Search over pressure for a chosen shortest interatomic distance of AlAs (wurtzite)

This search looks for the pressure at which the shortest interatomic distance of AlAs (wurtzite) hits 2.212 Å to within 0.010 Å, using PBEsol as implemented in the unnamed plane-wave code. The setup allows runs at -2, -1, 0, 1.8, 4.2, 9, 18, 30 and 45 GPa and at nothing in between.

We start at 0 GPa and get 2.454 Å. Our last value was too high, and since pressure usually brings the atoms closer together, we know where to look next. The run at 18 GPa gives 2.317 Å. A linear estimate from the last two runs points to about 31.8 GPa. We run at the closest available setting, 30 GPa, and get 2.261 Å. Drawing a straight line through the last two points puts the target near 40.5 GPa. So we go to 45 GPa, which gives 2.207 Å. That meets the target of 2.212 Å within the tolerance, so no further runs are needed.

Below is the full list of runs, in the same order as they were made.

| pressure (GPa) | shortest distance (Å) |
|---|---|
| 0 | 2.454 |
| 18 | 2.317 |
| 30 | 2.261 |
| 45 | 2.207 |